The exercise asked at which share of Mn replaced by W the lattice parameter b of MnB2 (R-3m) reached 2.9968 Å, within 0.0030 Å. Calculations with PBEsol in GPAW 26.7.0 were used to answer it. Runs could be carried out only at 0, 50, 75 and 100 %, so the search was restricted to these settings.

The first run, at 75 %, gave 2.9865 Å.

Too low, but one run alone did not reveal which way to move. A run at 50 % followed and gave 2.9622 Å.

The last step went the wrong way, so the next run was made on the other side, at 100 %. It gave 2.9974 Å.

This fell within the tolerance, so the search was complete after three runs.